**Which of the crystals that contain chlorine has the wanted volume per atom**

Let's find which of 11 crystals that contain chlorine reaches a volume per atom of 10.2 Å³, within 0.8 Å³. The volume per atom of each candidate comes from PBE in VASP 6.6.1, one at a time. Here's the mean atomic mass of each candidate, known before we start.

\begin{tabular}{lr}
\hline
candidate & mean atomic mass (u) \\
\hline
KTlCl2 (P4/mmm) & 78.6 \\
Li5Br4Cl (I4/mmm) & 39.0 \\
LuTiClO3 (C2/m) & 51.0 \\
BeCl2 (P3\_121) & 26.6 \\
LaCuNCl (R3m) & 63.0 \\
K2PdCl4 (P4/mmm) & 46.6 \\
CuAgCl2 (P3m1) & 60.6 \\
Sr2Sn2As3Cl3 (Cm) & 74.4 \\
LiNiClO6 (P312) & 21.9 \\
LaCuAsCl (R3m) & 78.2 \\
Na3BiSbCl9 (P3m1) & 51.3 \\
\hline
\end{tabular}

So for crystals that contain chlorine, the earlier results suggest a rule: when the mean atomic mass is higher, the volume per atom is mostly larger too. We use that to pick candidates.

1. First we calculate K2PdCl4. The result is 30.9 Å³.
2. We're over the target, so the next candidate should have a lower mean atomic mass. LiNiClO6 has 21.9 u, and it comes out at 10.0 Å³.

That meets the target of 10.2 Å³ within the tolerance, so this crystal is the answer. The search took two runs.